# Screening crystals of space group Pmn2_1 for a given minimum direct gap

Among 13 crystals of space group Pmn2_1, I searched for one whose minimum direct gap equals 1.381 eV to within 0.060 eV, using PBEsol calculations in VASP 6.6.1, one candidate at a time.

The mean nearest-neighbour distance of each candidate is known from earlier calculations and is listed below.

```
candidate   mean nearest-neighbour distance (Å)
OsSnTe                                   2.6173
Cd2SeS                                   2.5516
CdSO4                                    1.6110
OsSnS                                    2.4158
OsSnSe                                   2.4982
InCd2AgS4                                2.4884
TaAsO4                                   1.9094
AlCd2AgS4                                2.3548
InAlN2                                   1.9480
MgZnSe2                                  2.4735
RuSO                                     1.8690
Ba2CdHgSe4                               2.7649
Zn2TeSe                                  2.4867
```

To choose among the candidates, I relied on earlier results for crystals of space group Pmn2_1: in these, the minimum direct gap is mostly smaller where the mean nearest-neighbour distance is larger.

The minimum direct gap of Ba2CdHgSe4, the first candidate, is 0.973 eV. The value is below the target. Moving to a smaller mean nearest-neighbour distance, I calculated OsSnTe, whose mean nearest-neighbour distance is 2.6173 Å, and found 0.768 eV. This does not follow the rule of thumb: OsSnTe lies further from the target. The mean nearest-neighbour distance alone therefore does not decide the result, and I continued. To raise the result, I turned to AlCd2AgS4, which has a smaller mean nearest-neighbour distance of 2.3548 Å. Its result is 1.404 eV. That is within the tolerance of the target, and I stopped the search at this crystal.